We want the thickness of a film with (100) faces at which LiGaS2 (Pmn2_1) has a mean nearest-neighbour distance of 2.2593 Å, with a tolerance of 0.0009 Å. Each run is a PBEsol calculation in GPAW 26.7.0. The available settings are 5.7, 9.5, 13.3 and 17.1 Å. Values between them cannot be run.

We start at 5.7 Å. The result is 2.2403 Å. The result of the first run, made at the edge of the range of settings, was below the target. This leaves settings on one side only. Of these, 13.3 Å is run next, with the result 2.2568 Å. The last step went the right way but not far enough. The next run is further on, at 17.1 Å. It gives 2.2590 Å. The result meets the target of 2.2593 Å within the tolerance. The search stops here.